The share of Fe replaced by Ga at which Fe2O3 (R-3c) has a band gap of 0.775 eV (tolerance 0.100 eV) is determined from a series of PBE calculations with SIESTA. The crystal structures were relaxed beforehand with PBEsol. Calculations are available only at 0, 50, 75 and 100 %.

At 100 %, the calculation yields 2.675 eV.

The value from the first run, taken at the outermost setting, was too high. This left one side of the range open, and 50 % was tried next, with the result 0.291 eV.

With the target between the values at 50 % and 100 %, the next setting is 75 %, giving 0.789 eV.

This meets the target within the tolerance. No further runs were made.